**Target band gap among crystals that contain zinc**

Calculations with mBJ in VASP 6.6.1 are made one candidate at a time to find which of 14 crystals that contain zinc has a band gap of 2.072 eV, within 0.090 eV. All structures were relaxed with r2SCAN before these calculations.

The table below gives the known mean atomic mass of each candidate.

```json
[
  {"candidate": "MgZnCd2Se4", "structure": "P1", "mean atomic mass (u)": 79},
  {"candidate": "CaZn2P2", "structure": "P-3m1", "mean atomic mass (u)": 47},
  {"candidate": "ZnPbSe2", "structure": "Pmn2_1", "mean atomic mass (u)": 108},
  {"candidate": "MgZn2O3", "structure": "Cm", "mean atomic mass (u)": 34},
  {"candidate": "Zn2GePb2O8", "structure": "C2/m", "mean atomic mass (u)": 57},
  {"candidate": "MgZn2CdO4", "structure": "R3m", "mean atomic mass (u)": 41},
  {"candidate": "Cu2ZnSnSe4", "structure": "I-42m", "mean atomic mass (u)": 78},
  {"candidate": "ZnSnN2", "structure": "I-42d", "mean atomic mass (u)": 53},
  {"candidate": "Zn3HgS4", "structure": "P3m1", "mean atomic mass (u)": 66},
  {"candidate": "MgZn7O8", "structure": "Cm", "mean atomic mass (u)": 38},
  {"candidate": "MgZn2CdO4", "structure": "Pm", "mean atomic mass (u)": 41},
  {"candidate": "ZnAg2SiO4", "structure": "Pc", "mean atomic mass (u)": 47},
  {"candidate": "Mg2ZnCd3O6", "structure": "P2/m", "mean atomic mass (u)": 46},
  {"candidate": "ZnSe3C", "structure": "R-3c", "mean atomic mass (u)": 63}
]
```

Earlier results for crystals that contain zinc show that a higher mean atomic mass mostly comes with a smaller band gap. This trend guides the choice of candidates. The search starts with MgZn2CdO4 (Pm), which gives 2.518 eV. Since the value exceeds the target, a crystal with a higher mean atomic mass is chosen next. This is ZnSnN2, at 53 u, which gives 1.105 eV. Drawing a straight line through the two latest results gives a mean atomic mass of roughly 45 u. Among the candidates left, Mg2ZnCd3O6 (46 u) is closest and gives 2.045 eV. The search ends here, since this crystal meets the target within the tolerance.